We want to find the biaxial strain in the (001) plane at which SrS (rock salt) has a mean nearest-neighbour distance of 2.9876 Å, within 0.0020 Å. To find it, we use calculations with PET-MAD-S 1.6, carried out in UPET 0.3.1. Calculations are available only at the following settings: 0, +1.2, +2.4 and +3.6 %.

At 0 %, the first calculation gives 3.0240 Å. Since the first run already sat at one end of the range of settings and its value was too high, the remaining candidates all lie on one side of it. Of these, +1.2 % comes next, and it gives 3.0116 Å.

Taking the last two runs and joining them with a straight line, we expect the target at roughly +3.5 %. The closest available setting, +3.6 %, gives 2.9877 Å. That is close enough to 2.9876 Å, and the search stops after three runs.